The maximum gap near the Fermi level of point defects in crystals that contain titanium: a search for a given value

Which of 12 point defects in crystals that contain titanium has a maximum gap near the Fermi level of 2.6 eV, within 0.1 eV, is examined here with PBEsol in GPAW 26.7.0, the maximum gap near the Fermi level being calculated for one candidate at a time. The following table lists the candidates together with their distance to the site's neighbours, taken from earlier calculations.

| candidate | crystal structure | defect | mean distance to neighbours (Å) |
|---|---|---|---|
| TiPtGe | half-Heusler | Y-doped, cell of 24 atoms | 2.6986 |
| ZrHfTiSe6 | – | Bi-doped, sheet, cell of 36 atoms | 2.8664 |
| Mg2TiSiO6 | R3 | Bi-doped, cell of 40 atoms | 2.1802 |
| TiSiC2 | P3m1 | P-doped, cell of 36 atoms | 2.2716 |
| Ti2SnPbO6 | P4mm | 16.7% F | 1.9894 |
| Li5TiP3 | C2/c | Bi-doped, cell of 36 atoms | 2.6860 |
| TiO2 | I4_1/amd | 10% V, +0.75% biaxial strain in the (001) plane | 1.9178 |
| SrTiO3 | I4/mcm | Sn-doped, cell of 40 atoms | 2.0285 |
| TiGe3O8 | C2/m | 6.25% N | 1.9392 |
| HfTiO4 | P2_12_12 | 12.5% F | 2.1900 |
| TiSiO4 | P321 | 4.17% N | 1.7909 |
| TiSeS | – | 14.3% Fe, sheet | 2.3631 |

Among point defects in crystals that contain titanium, a larger distance to the site's neighbours has been found in earlier results to go mostly with a smaller maximum gap near the Fermi level, and the selection was guided accordingly.

The search is begun with Bi-doped ZrHfTiSe6, giving 0.2 eV. To raise the result, a crystal with a smaller distance to the site's neighbours is selected: TiO2 with 10% V (1.9178 Å). Its calculation yields 1.6 eV. This result is too low, so a crystal with a smaller distance to the site's neighbours is taken next: TiSiO4 with 4.17% N, with a distance to the site's neighbours of 1.7909 Å. It gives 2.6 eV. This crystal is therefore the one that was sought, and the search was concluded after three runs.